**Search among crystals of space group P-3m1 for a wanted minimum direct gap**

The task was to find which of 8 crystals of space group P-3m1 had a minimum direct gap of 3.41 eV, within 0.10 eV. The minimum direct gap was calculated with PBEsol in the unnamed plane-wave code for one candidate at a time. For all candidates, the mean atomic mass was available in advance, as listed in the following table.

\begin{tabular}{lr}
\hline
candidate & mean atomic mass (u) \\
\hline
TaTlP2O8 & 47.94 \\
MgAl2C2 & 20.46 \\
Ge2Sb2Te5 & 114.09 \\
CaMg2Bi2 & 101.33 \\
Mg3Sb2 & 63.29 \\
In2O3 & 55.53 \\
BaCd2P2 & 84.82 \\
La2O3 & 65.16 \\
\hline
\end{tabular}

Earlier results for crystals of space group P-3m1 showed that those with a higher mean atomic mass mostly had a smaller minimum direct gap, and this guided the choice of candidates.

We started with Mg3Sb2, which gave 1.10 eV.

Since the value was too low, the next candidate had a lower mean atomic mass. This was TaTlP2O8, with a mean atomic mass of 47.94 u, and it gave 3.41 eV.

This crystal met the requirement, and no further candidates were checked.